Finding the thickness of a film with (010) faces that gives AlGa2InP4 (Cm) a chosen mean nearest-neighbour distance

For AlGa2InP4 (Cm), the question is which thickness of a film with (010) faces gives a mean nearest-neighbour distance of 2.3718 Å within 0.0020 Å. It is answered with MACE-MPA-0 calculations, run in MACE 0.3.16. The choice is limited to 4, 5.9, 7.9 and 9.9 Å, since these are the only settings at which runs can be made.

The first run, at 5.9 Å, gives 2.3630 Å.

This lies below the target. To see which way the value moves, a second run is made at 4 Å, which gives 2.3388 Å.

That step was in the wrong direction. The next run is at 9.9 Å, on the opposite side, and yields 2.3761 Å.

The target lies between the results at 5.9 Å and 9.9 Å, so the next run is at 7.9 Å, between them. It gives 2.3712 Å.

With 2.3712 Å at 7.9 Å, the target is reached. In total, four runs were made.